### Locating a target volume per atom for MgF2 (rutile) by varying the pressure

The question is at which pressure the volume per atom of MgF2 (rutile) reaches 10.142 Å³, to within 0.040 Å³. Calculations with SIESTA 5.4.2 at the LDA level are used to answer it. Calculations are, however, available only at 0, 3, 6 and 9 GPa, so the answer must be drawn from these settings alone.

At 3 GPa, the calculation yields 10.385 Å³.

6 GPa is the setting taken next. The reasoning is straightforward: the value is at present too high, and pressure lowers the volume per atom. At 6 GPa the calculation gives 10.144 Å³. This falls within the tolerance, and the search concludes after two runs.